Which of 13 crystals of space group P6_3/mmc has a volume per atom of 18.6 Å³, within 0.7 Å³? To answer this, the volume per atom is calculated with r2SCAN in VASP for one candidate after another. Each candidate's mean atomic mass is already available and is shown in the table below.

```
candidate  mean atomic mass (u)
Nb2SnC                    79.13
YRe2                     153.78
BaTiTe3                  113.60
Cr3Sn                     68.67
Mg3Ir                     66.28
LuOs2                    185.14
TaSn                     149.83
Nb2PbC                   101.26
Nb2GeC                    67.61
SiO2                      20.03
MgAl3                     26.31
Ba3BiN                   127.00
ScBiO3                    60.39
```

In earlier results for crystals of space group P6_3/mmc, the mean atomic mass and the volume per atom mostly rise together, so that a higher mean atomic mass tends to mean a larger volume per atom. The candidates are picked with this in mind.

First, MgAl3 is calculated, giving 17.2 Å³. That is too low. A candidate with a higher mean atomic mass is needed, so ScBiO3 (60.39 u) comes next and gives 15.3 Å³. Contrary to the rule of thumb, ScBiO3 moved the result further from the target. This shows that the mean atomic mass is not all that matters. We continue. Since the value is too low, the next choice is Nb2SnC, with a higher mean atomic mass of 79.13 u. The result is 15.9 Å³. A straight line through the last two results puts the target at a mean atomic mass of about 163.46 u. Of the candidates left, YRe2 comes nearest, at 153.78 u, and it gives 18.5 Å³. That value is close enough to 18.6 Å³, so this crystal is the one sought, found after four runs.